### Searching crystals with the zinc-blende structure for a chosen lattice parameter a

Among 16 crystals with the zinc-blende structure, we look for one whose lattice parameter a is 6.5911 Å, give or take 0.0800 Å, using revTPSS in VASP to calculate one candidate after another. We already have the mean atomic mass of each crystal, as listed here.

```
candidate  mean atomic mass (u)
InSb                     118.29
InAs                      94.87
CdTe                     120.00
NdO                       80.12
PtGe                     133.86
GaP                       50.35
MgSe                      51.64
GaSb                      95.74
TiC                       29.94
BeS                       20.54
BeSe                      43.99
GaN                       41.87
SiGe                      50.36
HfN                       96.25
TiGe                      60.25
BN                        12.41
```

Among crystals with the zinc-blende structure, a higher mean atomic mass has mostly gone with a larger lattice parameter a in earlier results, and the search uses this to pick candidates. For InAs, the first candidate, the result is 6.1200 Å. The value falls short, which calls for a higher mean atomic mass. Next comes InSb, with 118.29 u, and it yields 6.5462 Å. This is the crystal the search was looking for, found after two runs.